For Mg2ZnCl6 (C2/m), we look for the biaxial strain in the (001) plane at which the density comes to 2.725 g/cm³ within 0.007 g/cm³. All runs use PBE+D3(BJ) and are done in Quantum ESPRESSO 7.5. Runs can be done at -2, -1, 0, +1 and +2 %, but not at any setting in between or beyond.

We start at 0 % and get 2.760 g/cm³. So far the value is too high. Since stretching a crystal usually lowers its density, the next setting to try is +1 %, which gives 2.728 g/cm³. This result is close enough, so no further runs are needed.